### A search among crystals that contain selenium for a chosen band gap

The task: among 13 crystals that contain selenium, find one with a band gap of 1.24 eV, within 0.08 eV. Each candidate is calculated in turn with HSE06+D3(BJ) in VASP. Each crystal structure was first relaxed with PBE+D3(BJ), then used in these calculations.

We already have the mean atomic mass for all candidates:

```
candidate	structure	mean atomic mass (u)
Cd3SeS2	P-3m1	80
GaInSe2	Pm	86
Sn2SeS3	P3m1	69
La2SeS2	P-3m1	84
Sb4Se3S3	Pm	82
Bi2Sb2Te3Se3	Cm	128
AlInSeS	Pm	63
AlGa2In9Te3Se9	P31m	96
GeSn3Se8	P2/m	88
SrLi4Se2F2	P4/mmm	35
GeAsSe	Pnna	76
As2Se3	R-3m	77
Al4TeSeS2	P3m1	47
```

Earlier results for crystals that contain selenium show a trend. Those with a higher mean atomic mass mostly have a smaller band gap. This guides the choice.

For Sb4Se3S3, the first candidate, the calculation gives 1.39 eV.

The value is above the target. Next is GaInSe2, with a higher mean atomic mass of 86 u. It gives 1.22 eV.

That is close enough to 1.24 eV. The search ends after two runs.